## Strain along [1-100] under uniaxial stress as a route to a target band gap in ZnS (R3m)

At which strain along [1-100] under uniaxial stress does the band gap of ZnS (R3m) reach 2.72 eV, within 0.01 eV? Calculations with r2SCAN in the unnamed plane-wave code answer this. Runs could be performed at -4.5, -3, -1.5 and 0 % and at no other settings.

To begin with, a run at 0 % gives 2.76 eV. With the first run placed at the extreme end of the range and its result too high, the search could only move in one direction. -3 % was therefore tried next, giving 2.67 eV. By a linear estimate from the last two runs, the target lies at about -1.3 %. At -1.5 %, the nearest setting available, the value is 2.72 eV. The result falls within the tolerance, which concluded the search.

In the table that follows, the runs discussed above are given in chronological order.

```
strain (%)  band gap (eV)
0                    2.76
-3                   2.67
-1.5                 2.72
```